### Finding the biaxial strain in the (001) plane at which YSe (rock salt) reaches a given Fermi velocity

Search for the biaxial strain in the (001) plane that brings the Fermi velocity of YSe (rock salt) to 8.369 ×10⁵ m/s, within 0.030 ×10⁵ m/s, using PBE calculations in Quantum ESPRESSO 7.5. We are restricted to -2, -1, 0, +1 and +2 %. Any other setting cannot be run.

Began at -1 % and got 8.268 ×10⁵ m/s.

Since the value is too low and one run cannot show the trend, a run at -2 % follows. It gives 8.390 ×10⁵ m/s. This is close enough to 8.369 ×10⁵ m/s, so the search ends here, after two runs.